The lattice parameter b of WSnO5 (Pm) is to be brought to 3.7113 Å, within 0.0030 Å, by adjusting the pressure. All runs use WC in SIESTA 5.4.2. Only the settings 0, 5, 10, 15 and 20 GPa are accessible to the calculations.

Starting at 0 GPa, the value obtained is 3.7652 Å.

At this stage the result is too high. It is known that pressure usually shortens the lattice parameters. The search therefore moves to 5 GPa, where the value is 3.7404 Å.

A straight line through the last two runs reaches the target at about 10.9 GPa. The nearest available setting, 10 GPa, gives 3.7173 Å.

The change was in the right direction but insufficient. Continuing to 20 GPa yields 3.6672 Å.

As 10 GPa and 20 GPa bracket the target, the search continues at 15 GPa, which lies between them. The value there is 3.7026 Å.

Between 10 GPa and 15 GPa, two neighbouring settings, the result passes through the target of 3.7113 Å. Neither setting, however, gives a value within the tolerance, so the search finds no match. The nearest value is 3.7173 Å, obtained with 10 GPa. Interpolating linearly gives an estimate of about 12.0 GPa for the target.